We search for the share of P replaced by As that brings the lattice parameter c of Be2SiGeP4 (I-4) to 10.51 Å. The tolerance is 0.02 Å. All runs use PBEsol in GPAW. Calculations can be done for 0, 25, 50, 75 and 100 % and for no other setting.

The first run, at 25 %, gives 10.39 Å. The value is too low. With one point the direction is unclear. At 75 %, the second run gives 10.62 Å. Drawing a straight line through the last two results gives about 51 %. The nearest setting we can use is 50 %. There the value is 10.50 Å. This falls within the tolerance of the target value, 10.51 Å. The search ends after three runs.

The table gives each run in the sequence in which it was done.

```
share replaced (%),c (Å)
25,10.39
75,10.62
50,10.50
```